The task is to find which of 11 crystals that contain selenium has a minimum direct gap of 1.5 eV, to within 0.1 eV. The minimum direct gap is calculated for one candidate at a time with r2SCAN+D4 in VASP 6.6.1. Structural relaxation was carried out separately, with r2SCAN+D3(BJ), prior to these calculations.

The following table gives the known mean atomic mass for every candidate.

<table>
<tr><th>candidate</th><th>mean atomic mass (u)</th></tr>
<tr><td>Ga5In3Se6S2 (P3m1)</td><td>76.9</td></tr>
<tr><td>Bi3SbTeSe3S2 (Cm)</td><td>117.7</td></tr>
<tr><td>Bi2Sb4Te8Se (Cm)</td><td>133.7</td></tr>
<tr><td>InSe (P-6m2)</td><td>96.9</td></tr>
<tr><td>Bi2TeSe2 (R-3m)</td><td>140.7</td></tr>
<tr><td>Al4Se3S (P3m1)</td><td>47.1</td></tr>
<tr><td>GaSe (P-6m2)</td><td>74.3</td></tr>
<tr><td>In4Se3S (C2/m)</td><td>91.0</td></tr>
<tr><td>Ga6Se5S (Cm)</td><td>70.4</td></tr>
<tr><td>Sb4Te3Se2S (Cm)</td><td>106.0</td></tr>
<tr><td>BiSbTeSe2 (R3m)</td><td>123.3</td></tr>
</table>

For crystals that contain selenium, previous results indicate that the minimum direct gap is mostly smaller where the mean atomic mass is higher. The choice of the next candidate follows this trend. Ga5In3Se6S2 was calculated first and gives 1.2 eV. This is below the target, so a crystal with a lower mean atomic mass was chosen next: Ga6Se5S, whose mean atomic mass is 70.4 u. It gives 1.5 eV. This crystal fits the target, and the search stops here.